Target: shear modulus of 47.02 GPa ± 2.00 GPa among 11 crystals of space group R3. Candidates are calculated one by one with PET-MAD-S 1.6 in UPET. From earlier calculations, the mean nearest-neighbour distance of each candidate is known:

\begin{tabular}{lr}
\hline
candidate & mean nearest-neighbour distance (Å) \\
\hline
K6NbPSe8 & 2.6785 \\
Si3Pb3N8 & 1.8283 \\
Ru4SiPb3 & 2.5117 \\
Ru4SiSn3 & 2.5076 \\
Ru4SiGe3 & 2.4156 \\
Pd4Sb4TeSe3 & 2.6587 \\
ScGaO3 & 1.9752 \\
Na2TaVO6 & 1.9145 \\
Al3Pd4Pb & 2.5791 \\
SrAl3Ge3Pb2H3 & 2.1149 \\
CuPdSn2 & 2.6359 \\
\hline
\end{tabular}

The choice of candidates follows a trend seen earlier for crystals of space group R3. Those with a larger mean nearest-neighbour distance mostly have a lower shear modulus. First candidate: Ru4SiGe3, shear modulus 68.08 GPa. Too high, so a crystal with a larger mean nearest-neighbour distance is next: K6NbPSe8 (mean nearest-neighbour distance 2.6785 Å). It gives 4.89 GPa. Drawing a straight line through the last two results gives about 2.5032 Å for the mean nearest-neighbour distance. Of those left, Ru4SiSn3 (2.5076 Å) is nearest: 65.18 GPa. A straight line through the last two results puts the target at a mean nearest-neighbour distance of about 2.5591 Å. Nearest remaining: Al3Pd4Pb (2.5791 Å), which gives 46.51 GPa. The search ends with Al3Pd4Pb at 46.51 GPa. Target 47.02 GPa, four runs in total.